Setting the mean nearest-neighbour distance of Al4CuRu (P4/mmm) by varying the biaxial strain in the (001) plane

The task is to find the biaxial strain in the (001) plane at which Al4CuRu (P4/mmm) has a mean nearest-neighbour distance of 2.545 Å, to within 0.002 Å. Each run uses PBEsol in VASP 6.6.1. Runs can only be done at -1, 0, +1 and +2 %. Nothing in between is available.

The search begins at 0 %, with a result of 2.517 Å.

We know that stretching a crystal usually moves its atoms apart. With the value so far too low, the next setting to try is +1 %. It gives 2.531 Å.

A straight line through the last two runs reaches the target at about +2.0 %. The nearest available setting is +2 %, which gives 2.546 Å.

The target of 2.545 Å is met within the tolerance, and the search finishes after three runs.

The table lists all runs described above, in the order in which they were made.

```
strain (%)  mean nearest-neighbour distance (Å)
0                                         2.517
1                                         2.531
2                                         2.546
```